Tuning the electron affinity of Zn2AsBr (R3m) through the thickness of a film with (11-20) faces

At which thickness of a film with (11-20) faces does the electron affinity of Zn2AsBr (R3m) reach 4.29 eV, within 0.04 eV? Calculations with LDA in the unnamed plane-wave code are used to find out. Runs can be performed at 4, 6.1, 8.1 and 10.1 Å and at no other settings.

At 4 Å, the starting point, the result is 3.61 eV. A value too low at the extreme setting leaves settings on one side only. Of these, 6.1 Å comes next. Its result is 4.20 eV. The last step went the right way but not far enough. The next run, at 8.1 Å, gives 4.32 eV. The search ends here, after three runs. The result is within the tolerance.